**Matching a target shear modulus within crystals that contain yttrium**

Which of 11 crystals that contain yttrium has a shear modulus of 16.0 GPa, within 2.0 GPa? We calculate the shear modulus one candidate at a time with PET-OMat-S in UPET.

The table shows the mean nearest-neighbour distance of every candidate, taken from earlier calculations.

```
candidate     structure  mean nearest-neighbour distance (Å)
LiYGe            P6_3mc                                 2.72
YTl3         Cu3Au type                                 3.38
Y4AlInN6           P3m1                                 2.16
Y4GaN5              R3m                                 2.19
Y3BePS4           P-43m                                 2.38
YSc2InN4           Pmmm                                 2.32
YScV2O8             I-4                                 1.85
YHg           CsCl type                                 3.23
CaY2Te3Se            Pm                                 3.00
Y2Se3              Immm                                 2.86
Y2Re4SiGeC2        Amm2                                 2.22
```

Among crystals that contain yttrium, a larger mean nearest-neighbour distance mostly goes with a lower shear modulus, according to earlier results. The search uses this to pick candidates.

The first candidate is Y2Se3, and its shear modulus comes out at 21.9 GPa. We are above the target and move to a larger mean nearest-neighbour distance: CaY2Te3Se, at 3.00 Å, yields 22.5 GPa. This time the rule of thumb fails: CaY2Te3Se moves the result away from the target. We keep in mind that mean nearest-neighbour distance is not all that counts and go on. To bring the value down, we take YHg, a crystal with a larger mean nearest-neighbour distance of 3.23 Å. The result is 26.2 GPa. The result for YHg moves away from the target, against the rule of thumb, so mean nearest-neighbour distance does not decide everything. We continue the search. We are above the target and move to a larger mean nearest-neighbour distance: YTl3, at 3.38 Å, yields 16.5 GPa. This crystal is the one the search looks for, so it ends here.